CoNi3Si3Ge (Pm): choice of biaxial strain in the (010) plane for a target volume per atom

PBEsol calculations in VASP are used to find the biaxial strain in the (010) plane that gives CoNi3Si3Ge (Pm) a volume per atom of 12.141 Å³. A result within 0.005 Å³ counts as a match. Calculations can be run at 0, +1, +2 and +3 % and at no other settings.

Starting at 0 % gives a value of 12.046 Å³.
The last result was too low. The choice of the next setting follows from the fact that stretching a crystal usually gives it more volume. That setting is +1 %. It yields 12.076 Å³.
The last two points, joined by a straight line, meet the target at about +3.2 %. The closest setting on offer is +3 %. There the value is 12.138 Å³.
The result meets the target within the tolerance. No further runs are needed.